## Finding the biaxial strain in the (001) plane that gives ZrHfN2 (P4/nmm) a target strain normal to the plane

Calculations with PBE in VASP are used to find out at which biaxial strain in the (001) plane the strain normal to the plane of ZrHfN2 (P4/nmm) equals 0.9 %, to within 0.1 %. Calculations are possible at -2, -1, +1 and +2 %. Settings in between these values are not covered.

The starting point is +1 %, and the result there is -0.4 %. The current result is too low. Since a crystal that is stretched in a plane usually gets thinner across it, the next setting is chosen on the side that corrects this, which is -2 %. It gives 0.8 %. This result is within the tolerance, so the search ends here.